The number of layers at which the minimum direct gap of WMoO4 (Cm) reaches 1.55 eV, within 0.02 eV, is sought by calculations with PBE+D3(BJ) in the unnamed plane-wave code. Calculations are available for 1, 2, 3 and 5 layers only.

The first calculation, at 5 layers, results in 1.42 eV. Since the value at the extreme setting was already too low, the search is limited to the settings on one side. 3 layers is tried next and gives 1.47 eV. The change was in the right direction but too small. A run further on, at 2 layers, gives 1.55 eV. With this, the tolerance is satisfied. In total, three runs were made.